### Share of As replaced by P as a control parameter for the volume per atom of AlAs (zinc blende)

This section describes a search for the share of As replaced by P that brings the volume per atom of AlAs (zinc blende) to 21.0 Å³, with a tolerance of 0.1 Å³. All runs use r2SCAN in VASP. No setting other than 0, 25, 50, 75 and 100 % can be used in a run.

A first calculation at 0 % yields 22.9 Å³.

Because the first run was placed at the end of the available range and its value was too high, the search is restricted to the settings on one side. The next run uses 25 %, and 22.2 Å³ is obtained.

A linear estimate places the target at about 68 %. Since 75 % is the nearest setting available, the next run is made there, with a result of 21.0 Å³.

The search therefore ends, the target of 21.0 Å³ having been reached within the tolerance after three runs.